At which biaxial strain in the (0001) plane does WMoTe2Se2 (P3m1) attain a minimum direct gap of 0.85 eV, within a tolerance of 0.02 eV? Calculations with LDA in PySCF are used to answer this. The geometries were taken from an earlier relaxation carried out with rev-vdW-DF2. Calculations are available only at the following settings: -1.5, 0, +1.5 and +3 %.

An initial calculation at 0 % yields 1.10 eV.

Being above the target, this result calls for a second run to show the direction of change. At +3 %, the value is 0.85 eV.

This result is within the tolerance, and the search ends after two runs.